## Screening crystals of space group Pm for a target density

Using VASP 6.6.1 with PBE, the density is calculated for one of 14 crystals of space group Pm after another, until one comes within 0.2 g/cm³ of 5.1 g/cm³.

The mean atomic mass of each candidate is already known and listed below.

\begin{tabular}{lr}
\hline
candidate & mean atomic mass (u) \\
\hline
AlGa6InP8 & 50.50 \\
Ni3Pd2PtSi3 & 74.25 \\
Pd4Ir4Si7Ge & 91.49 \\
Al2GaInSb2As2 & 78.98 \\
Sc2Sb2Te5Se & 105.04 \\
Sc2AlBP4 & 31.45 \\
BaSrPb2S4O16 & 42.65 \\
GeSnPb2Cl8 & 74.11 \\
SrZrHfPbO6 & 66.05 \\
Zn3CuO4 & 40.46 \\
TaNb2CN2 & 67.80 \\
Sc4AlGa3N8 & 33.00 \\
Ga3As3N8 & 39.00 \\
Zn2Hg2SeS3 & 88.39 \\
\hline
\end{tabular}

Earlier results for crystals of space group Pm show that those with a higher mean atomic mass mostly have a higher density, which helps guide the choice.

The search starts with TaNb2CN2, which gives 9.6 g/cm³.

Since the result is above the target, a crystal with a lower mean atomic mass comes next. Sc2AlBP4, at 31.45 u, gives 2.7 g/cm³.

The last two results, joined by a straight line, suggest a mean atomic mass of about 44.09 u. Next is therefore BaSrPb2S4O16, at 42.65 u, the nearest remaining candidate, giving 5.0 g/cm³.

That is close enough to 5.1 g/cm³, which makes this the crystal the search was after.